The biaxial strain in the (0001) plane at which the volume per atom of VAl3O6 (R3) reaches 9.21 Å³, within 0.02 Å³, is sought. It is determined by calculations with PET-OMat-S+D3(BJ) in UPET 0.3.1. No settings other than -2, -1, 0, +1 and +2 % are available for runs.

The initial run is carried out at 0 % and gives 9.08 Å³. A value that is too low has been obtained up to this point. Given that stretching a crystal usually gives it more volume, the next run is made at +2 %. The result is 9.33 Å³. A straight line through the last two runs reaches the target at about +1.0 %. The nearest available setting, +1 %, gives 9.20 Å³. The tolerance is met, and no further runs are needed. In all, three runs were made.